Finding the pressure that gave GeO2 (rutile) a set static permittivity

Aim of this series: the pressure giving GeO2 (rutile) a static permittivity of 13.00 within 0.10, found from runs with LDA in Quantum ESPRESSO. Runs were possible only at 0, 4, 8, 12 and 16 GPa.

Run 1 was made at 0 GPa and gave 13.29.
The result of the first run, made at an end of the range of settings, was too high. That left only the settings on one side. 4 GPa was tried next and gave 12.80.
The search ended without a match. The target, 13.00, lay between the results for 0 GPa and 4 GPa, two neighbouring settings, yet both missed it by more than the tolerance. 4 GPa came closest at 12.80. Linear interpolation put the target at roughly 2.4 GPa.